### The biaxial strain in the (100) plane at which MoSeS (C2/m) reaches a set in-plane stress

The task is to find the biaxial strain in the (100) plane at which the in-plane stress of MoSeS (C2/m) reaches -2.511 GPa, within 0.400 GPa. Calculations with SevenNet-0+D3(BJ) in SevenNet answer this. Calculations are available only at -2, -1, +1 and +2 %.

The starting point is -2 %. There the value is -4.644 GPa. A result that is too low calls for a change of setting. The change is chosen because more stretching needs more tensile stress. -1 % is taken next. It yields -2.396 GPa. The target of -2.511 GPa is reached within the tolerance. The search ends after two runs.